### Crystals of three elements: locating a crystal by its elastic constant C33

Target: elastic constant C33 equal to 215.52 GPa within 7.00 GPa, among 10 crystals of three elements. Method BEEF-vdW, code VASP 6.6.1, one candidate per run. The table lists the volume per atom for each candidate, from previous calculations.

```json
[
  {"candidate": "ScAuO2", "structure": "R-3m", "volume per atom (Å³)": 14.401},
  {"candidate": "InAgS2", "structure": "I-42d", "volume per atom (Å³)": 25.906},
  {"candidate": "AlGaIr2", "structure": "P4/mmm", "volume per atom (Å³)": 14.080},
  {"candidate": "AlCuTe2", "structure": "I-42d", "volume per atom (Å³)": 28.693},
  {"candidate": "Sr2SiO4", "structure": "I4/mmm", "volume per atom (Å³)": 12.473},
  {"candidate": "TlAgS2", "structure": "I-42d", "volume per atom (Å³)": 27.305},
  {"candidate": "Y2Sc2O", "structure": "P4/mmm", "volume per atom (Å³)": 21.894},
  {"candidate": "TlCuS2", "structure": "P-4m2", "volume per atom (Å³)": 23.680},
  {"candidate": "LiGaS2", "structure": "I-42d", "volume per atom (Å³)": 20.407},
  {"candidate": "ScAuTe2", "structure": "R-3m", "volume per atom (Å³)": 33.974}
]
```

Among crystals of three elements, a larger volume per atom has mostly gone with a lower elastic constant C33 in earlier results, so the search uses that.

I started with LiGaS2. Result: 65.79 GPa.

That is below target. Next is Sr2SiO4, with a smaller volume per atom of 12.473 Å³. Result: 217.80 GPa.

This crystal meets the target within the tolerance. Total: two runs.